The question is at which strain along [11-20] under uniaxial stress the uniaxial stress of ZnO (wurtzite) reaches 2.3 GPa, within 0.2 GPa. We answer it with PBE calculations in CP2K. No settings other than -2, -1, +1 and +2 % can be used for a run.

We start at −1 % and obtain −1.2 GPa. Known from physics: more stretching needs more tensile stress. With the current value too low, the search moves to +1 % and obtains 1.1 GPa. A straight line through the two latest points gives about +2.0 %. We run the nearest available setting, +2 %, and get 2.3 GPa. This lies within the tolerance around the target of 2.3 GPa, so the search ends after three runs.